The question was at which biaxial strain in the (11-20) plane the band gap of InP (wurtzite) would reach 1.54 eV, within 0.01 eV, and we answered it with HSE06@PBE calculations in GPAW. We did not relax the structures in these runs. That had been done beforehand with PBEsol. Only the settings -3, -2, -1 and 0 % are admissible for the calculations.

We opened with a run at 0 %. It returned 1.42 eV. That first run, at the outermost setting, gave a value that was too low. Nothing lay past it, so we went the other way to −1 %, and the result was 1.48 eV. We drew a straight line through the last two points, which hit the target near −2.0 %. We ran at −2 %, the closest setting we had, and got 1.52 eV. The last change helped but fell short, so the next run went further, at −3 %, and gave 1.54 eV. That was within the tolerance, so we stopped there.

All of the runs from above are collected in the table below, first to last.

```
strain (%)  band gap (eV)
0                    1.42
−1                   1.48
−2                   1.52
−3                   1.54
```